## Finding a crystal with a given elastic constant C44 among crystals that contain oxygen

Which of 11 crystals that contain oxygen has an elastic constant C44 of 30.39 GPa, within 1.00 GPa? We calculate the elastic constant C44 for one candidate at a time, with SevenNet-l3i5 in SevenNet 0.13.0. For each candidate, earlier calculations provide the formation energy. We list these values below.

| candidate | structure | formation energy (eV/atom) |
|---|---|---|
| LiHfTiBiO6 | R3 | -2.56 |
| Lu2ScAlO6 | R-3 | -3.39 |
| GaCuSO | P3m1 | -0.70 |
| Y2TiAlO6 | P4/mmm | -3.05 |
| Ba2ZrHfO6 | P4/mmm | -3.31 |
| Ca6SiGeO2 | P4/mmm | -1.52 |
| Ca6SiSnO2 | P4/mmm | -1.55 |
| KLaTa2O6 | P4/mmm | -2.78 |
| Ca2TiRuO6 | P4/mmm | -2.38 |
| Ba2ZrNbO6 | P4/mmm | -2.98 |
| Mg3SO2 | P-3m1 | -2.05 |

Among crystals that contain oxygen, a higher formation energy mostly goes with a lower elastic constant C44, as earlier results show. This guides our next pick. The search begins with Ba2ZrHfO6, at an elastic constant C44 of 83.77 GPa. Above the target. Next comes GaCuSO, with a higher formation energy of -0.70 eV/atom. It gives 20.93 GPa. The result lies below the target. The next candidate needs a lower formation energy. We take Ca6SiGeO2 (-1.52 eV/atom) and get 37.89 GPa. We stop the search after three runs. The results and the rule behind the search say that the wanted crystal should have a formation energy between -1.52 eV/atom and -0.70 eV/atom. None of the untried candidates lies there. Among the crystals tried, Ca6SiGeO2 comes closest, at 37.89 GPa.